# Which of the films that contain sulfur reaches a target ionisation energy

The target is an ionisation energy of 4.7 eV, with a tolerance of 0.1 eV. We compute candidates from 12 films that contain sulfur one after the other, using PBEsol in VASP.

We take the mean nearest-neighbour distance of each candidate from earlier calculations and collect it in the table below.

```
candidate,crystal structure,film,mean nearest-neighbour distance (Å)
MgCd3Se3S(11-20),R3m,10.6 Å,2.54
HfSnS4(110),Imma,5.1 Å,2.40
AlGaS3(001),C2/m,13.5 Å,2.26
BaS(11-20),NiAs type,4.4 Å,2.95
CdZnS2(11-20),P3m1,5.9 Å,2.32
Zn2SO(010),Cm,10.4 Å,2.02
MgHg2Te2S(11-20),P3m1,6.7 Å,2.60
Pb2P2S7(001),C2,7.3 Å,2.17
CdBiS2Br(010),C2/m,6.0 Å,2.59
Cd2SeS(11-20),R3m,8.4 Å,2.51
Cs2RbKS6(010),Cm,15.3 Å,2.55
Cu2S(001),–,"8 Å, Cu at the surface",2.20
```

Among films that contain sulfur, a larger mean nearest-neighbour distance has mostly gone together with a lower ionisation energy in earlier results, and the search makes use of this.

1. The search opens with Pb2P2S7(001). Its ionisation energy is 5.9 eV.
2. Too high. Next comes MgHg2Te2S(11-20), with a larger mean nearest-neighbour distance of 2.60 Å. We obtain 5.3 eV.
3. Since the result is too high, we go to a larger mean nearest-neighbour distance: BaS(11-20), at 2.95 Å, gives 4.6 eV.

This crystal is the one the search looks for, and the search ends after three runs.